## BiSbO4 (Cmmm) and strain along [010] under uniaxial stress: a step-by-step search for a wanted band gap

This search asks which strain along [010] under uniaxial stress gives BiSbO4 (Cmmm) a band gap of 1.880 eV, with a tolerance of 0.007 eV. The answer comes from a series of calculations with HSE06@PBE in GPAW 26.7.0. The structures used here were not relaxed with the same method but had been relaxed beforehand with PBE. Only 0, +0.8, +1.6 and +2.4 % are available as settings for the runs, and any answer must be chosen from among them.

The first run is made at +2.4 % and gives a value of 1.962 eV. Since the first run sat at the edge of the available settings and its value was too high, all remaining candidates lie on one side. Of these, +1.6 % comes next, and it gives 1.932 eV. Using a straight line through the last two points, we estimate that the target lies at about +0.21 %. The run at 0 %, the nearest available setting, yields 1.864 eV. The target is bracketed by the runs at 0 % and +1.6 %. A run at +0.8 %, between them, gives 1.899 eV. The search stops at this point because the target 1.880 eV falls between the results of the neighbouring settings 0 % and +0.8 %, and both lie outside the tolerance. The closer one is 0 %, giving 1.864 eV. Interpolating along a straight line between the two results places the target at about +0.37 %.